Searching crystals that contain selenium for a given maximum zone-centre phonon frequency without LO shift

Which of 10 crystals that contain selenium has a maximum zone-centre phonon frequency without LO shift of 201 cm⁻¹, within 9 cm⁻¹? The maximum zone-centre phonon frequency without LO shift is calculated for one candidate at a time, with rev-vdW-DF2 in VASP 6.6.1.

For each candidate, the volume per atom is already available from earlier calculations.

| candidate | structure | volume per atom (Å³) |
|---|---|---|
| Ge2SeS | Pmn2_1 | 22.180 |
| W2Te2SeS | P3m1 | 22.054 |
| GeSe2 | CdI2 type | 22.958 |
| PtSnSe2S2 | Cm | 22.477 |
| CdGeSe | P3m1 | 23.432 |
| Sb8Se9 | R-3m | 27.549 |
| Pb2Bi2Se5 | P-3m1 | 29.122 |
| Ge2TeSe | Pmc2_1 | 26.073 |
| Sc2Pb2Se5 | P-3m1 | 26.437 |
| AlSe | P-6m2 | 25.080 |

Earlier results for crystals that contain selenium show that those with a larger volume per atom mostly have a lower maximum zone-centre phonon frequency without LO shift. This guides the choice of candidates.

The search begins with Pb2Bi2Se5. Its maximum zone-centre phonon frequency without LO shift is 165 cm⁻¹. The value falls short of the target, so the next choice is Sc2Pb2Se5, whose volume per atom is smaller at 26.437 Å³. Its result is 253 cm⁻¹. Next comes Sb8Se9, whose volume per atom of 27.549 Å³ is closest to the linear estimate of 28.024 Å³. Its result is 197 cm⁻¹. That matches the target of 201 cm⁻¹, so this is the crystal that was sought.